# Target estimated Vickers hardness across crystals that contain arsenic

Which of 12 crystals that contain arsenic has an estimated Vickers hardness of 4.52 GPa, within 0.08 GPa? The estimated Vickers hardness is calculated with GFN1-xTB in tblite, one candidate at a time. Earlier calculations provide these volumes per atom for the candidates:

| candidate | structure | volume per atom (Å³) |
|---|---|---|
| AlGa7Sb2As6 | R3 | 22.692 |
| In6AsP5 | P3m1 | 26.877 |
| AlGa3SbAs3 | Amm2 | 24.636 |
| In5AsP4 | Cm | 26.863 |
| Ga3AlAs4 | P-43m | 23.404 |
| Al4GaAs5 | Imm2 | 22.136 |
| In3AsP2 | Cc | 27.020 |
| Ga10SbAsP8 | Pm | 23.235 |
| Ga5InAs6 | R3 | 24.154 |
| B4SbAsP2 | Cm | 13.317 |
| Al4GaAsP4 | I-4 | 21.603 |
| Ga7As2P5 | R3m | 22.905 |

For crystals that contain arsenic, earlier results show volume per atom and estimated Vickers hardness mostly moving in opposite directions. A larger volume per atom therefore points to a lower estimated Vickers hardness.

The search starts with Al4GaAsP4, which gives 5.50 GPa. Too high, so the search moves to a larger volume per atom and takes AlGa7Sb2As6 (22.692 Å³), which yields 4.55 GPa. With this result, the crystal sought is found after two runs.